Using GPAW 26.7.0 at the HSE06@PBE level, we searched for the strain along the line at right angles to a shortest lattice vector under uniaxial stress giving ZrHfO4 (single layer) a band gap of 6.42 eV, within 0.01 eV. The geometries used here come from an earlier relaxation with PBEsol. Calculations can only be run at the following settings: -1, 0, +1 and +2 %.

The run at +1 % comes out at 6.48 eV. The value is above the target. With only one point the direction is unclear, so a second run at 0 % was made, giving 6.52 eV. Drawing a straight line through the last two results suggests about +2.5 %. The nearest setting we can use is +2 %, giving 6.43 eV. That falls within the tolerance, which ends the search after three runs.